Calculations with PBE in VASP are used to identify which of 15 crystals that contain potassium reaches a minimum direct gap of 0.879 eV, within 0.100 eV, by taking the candidates one at a time. For each candidate, the mean atomic mass is known in advance, as shown in the following table.

| candidate | mean atomic mass (u) |
|---|---|
| KAlO2 (Fd-3m) | 24.52 |
| KNbAg2S4 (I-42m) | 59.50 |
| K5CuS3 (P-62m) | 39.47 |
| K2NaNb3Se9 (P3m1) | 72.71 |
| K5LiS3 (P-62m) | 33.18 |
| K4BeP2 (R-3m) | 32.48 |
| KBe2BO3F2 (R32) | 17.10 |
| K2TiHgTe4 (I-42m) | 104.63 |
| K3Cr2AgO8 (P-3m1) | 32.65 |
| KAs4BrO6 (P6/mmm) | 42.89 |
| KAsO2 (R-3m) | 36.50 |
| K5PS4Cl2 (Amm2) | 35.47 |
| K2Zn3P2Br2 (Ima2) | 55.12 |
| K2Hg3Ge2S8 (C2) | 72.11 |
| KAgBr2 (P4/mmm) | 76.69 |

Among crystals that contain potassium, a higher mean atomic mass has mostly gone together with a smaller minimum direct gap in earlier results, and the search uses this to decide which candidate to try.

1. For the first candidate, K3Cr2AgO8, the minimum direct gap is found to be 2.304 eV.
2. That result is too high, so a crystal with a higher mean atomic mass comes next: K2Zn3P2Br2, whose mean atomic mass is 55.12 u. It gives 2.256 eV.
3. Because the last value is too high, the next candidate should have a higher mean atomic mass. KAgBr2, at 76.69 u, is chosen and yields 0.850 eV.

Because this result meets the target of 0.879 eV within the tolerance, this crystal is the one the search was after.